The goal is to find which of 13 films with (110) faces that contain selenium has a surface energy of 0.304 J/m², within 0.020 J/m². The surface energy is calculated with PET-MAD-S 1.6 in UPET 0.3.1, one candidate at a time. Earlier calculations provide the mean nearest-neighbour distance of all candidates. These values are listed below.

| candidate | crystal structure | film | mean nearest-neighbour distance (Å) |
|---|---|---|---|
| IrSnSe(110) | P2_1/c | 8.6 Å | 2.4815 |
| PdSe2(110) | Pa-3 | 6.6 Å | 2.3963 |
| AlAgSe2(110) | I-42d | 4.3 Å | 2.3899 |
| Pb2TeSe(110) | P4mm | 9.5 Å | 2.9614 |
| Sn4PbTe4Se(110) | I4mm | 6.4 Å | 2.8737 |
| Pb2SeS(110) | P4/mmm | 12.0 Å | 2.7710 |
| CuBSe2(110) | I-42d | 5.6 Å | 2.0817 |
| GaInSe2(110) | P4/mmm | 8.5 Å | 2.8033 |
| CdSe(110) | zinc blende | 11.0 Å | 2.6123 |
| Na2Se3(110) | Cmc2_1 | 11.6 Å | 2.6268 |
| Sn4PbSe5(110) | I4/mmm | 6.0 Å | 2.7091 |
| Hg2SeS(110) | Pmc2_1 | 7.4 Å | 2.5247 |
| Pb4TeSe2S(110) | P4mm | 9.2 Å | 2.8959 |

Among films with (110) faces that contain selenium, a larger mean nearest-neighbour distance mostly goes with a lower surface energy. This is known from earlier results. It helps us choose the next candidate.

The search begins with Sn4PbSe5(110). Its surface energy is 0.119 J/m².

This result is too low. So the next candidate should have a smaller mean nearest-neighbour distance. I chose Hg2SeS(110), with a mean nearest-neighbour distance of 2.5247 Å. It gives 0.182 J/m².

From the last two results, a straight line points to a mean nearest-neighbour distance near 2.1676 Å. Among those left, CuBSe2(110) has the closest value, 2.0817 Å. The calculation gives 0.318 J/m².

This crystal meets the target. No further candidates need to be checked.